Search over pressure for a target volume per atom in Si4Ge2SnC3 (R3m)

At which pressure does the volume per atom of Si4Ge2SnC3 (R3m) reach 15.541 Å³, within 0.030 Å³? Calculations with PBE in CP2K answer this. Runs are possible only at 0, 1.5, 3 and 4.5 GPa.

The search begins at 3 GPa, with a result of 15.335 Å³. So far the result is too low. Because pressure lowers the volume per atom, the search turns to 0 GPa. The run there gives 15.769 Å³. From the last two results, a straight line suggests roughly 1.6 GPa. The nearest choice is 1.5 GPa, which gives 15.544 Å³. This falls within the tolerance, so the search for 15.541 Å³ ends with three runs.